Searching crystals of three elements for a target maximum zone-centre phonon frequency without LO shift

This search covers 14 crystals of three elements. The goal is a maximum zone-centre phonon frequency without LO shift of 268.02 cm⁻¹ within 20.00 cm⁻¹, and we calculate candidates one at a time using r2SCAN in the unnamed code. Earlier calculations give the mean nearest-neighbour distance of each candidate, listed below.

<table>
<tr><th>candidate</th><th>structure</th><th>mean nearest-neighbour distance (Å)</th></tr>
<tr><td>TiNbSi</td><td>P3m1</td><td>2.525</td></tr>
<tr><td>ZnBeTe2</td><td>Pmc2_1</td><td>2.501</td></tr>
<tr><td>K2Na3I5</td><td>I4/mmm</td><td>3.237</td></tr>
<tr><td>KNbO3</td><td>R-3</td><td>2.056</td></tr>
<tr><td>Si5PbN8</td><td>R-3m</td><td>1.855</td></tr>
<tr><td>RbMgF3</td><td>cubic perovskite</td><td>2.198</td></tr>
<tr><td>ScAuSn</td><td>half-Heusler</td><td>2.799</td></tr>
<tr><td>AlAgSe2</td><td>P3m1</td><td>2.550</td></tr>
<tr><td>TiIr2W</td><td>P4/mmm</td><td>2.736</td></tr>
<tr><td>Pb6TeSe5</td><td>P-6m2</td><td>3.035</td></tr>
<tr><td>Ta2SiGe</td><td>Pmm2</td><td>2.675</td></tr>
<tr><td>RbInS2</td><td>I4/mcm</td><td>2.726</td></tr>
<tr><td>YGa4N5</td><td>C2/m</td><td>2.064</td></tr>
<tr><td>SnPb3S4</td><td>C2/m</td><td>2.941</td></tr>
</table>

In earlier results for crystals of three elements, the ones whose mean nearest-neighbour distance is larger mostly have a maximum zone-centre phonon frequency without LO shift that is lower, so the mean nearest-neighbour distance is a useful guide here.

Our first calculation is for RbInS2 and gives 337.06 cm⁻¹. The result is too high, so the next mean nearest-neighbour distance should be larger. SnPb3S4 has 2.941 Å. It gives 233.68 cm⁻¹. A straight line through the last two results puts the target at a mean nearest-neighbour distance of about 2.870 Å. Of the candidates left, ScAuSn comes nearest (2.799 Å), and it gives 206.64 cm⁻¹. The result for ScAuSn moved away from the target, against the rule of thumb, so the mean nearest-neighbour distance is clearly not all that counts. We carry on with the search. Since the value was below the target, the search moved to a smaller mean nearest-neighbour distance with TiIr2W, at 2.736 Å, which gave 270.99 cm⁻¹. This crystal meets the requirement, which finishes the search after four runs.